The task is to find, among 14 crystals that contain tantalum, one with a density of states near the Fermi level of 0.72 states/eV per atom ± 0.02 states/eV per atom. Candidates are calculated one after another with RPBE in GPAW. The structures used here had been relaxed beforehand with a different method, r2SCAN.

The following table lists the candidates with their mean atomic mass, which is known beforehand.

```
candidate,structure,mean atomic mass (u)
Ta5NbPtIr,Pmm2,173
Ta2NbSi6,C222,69
Ta2Se5,Cmmm,108
Ta5W3,P2/m,182
TiTa2NbC4,P2/m,69
Ta2S5,Cmmm,75
ZrTaWSi6,P2,69
TaPbS2,P6_3/mmc,113
ZrTaVSi6,P2,55
HfTaNb2N4,P2/m,75
Ta2WMoC4,Amm2,86
TaWC2,P3m1,97
TaWSi2Ge2,C2,94
HfTa3C4,C2/m,96
```

A guide for the search comes from earlier results for crystals that contain tantalum. Within this group, a higher mean atomic mass mostly goes with a higher density of states near the Fermi level.

The first run is for TaWSi2Ge2 and gives 0.39 states/eV per atom. Since the value is too low, the next crystal should have a higher mean atomic mass. The choice is Ta5NbPtIr, at 173 u, and it yields 0.73 states/eV per atom. This value satisfies the tolerance, and the search among the crystals stops with this one.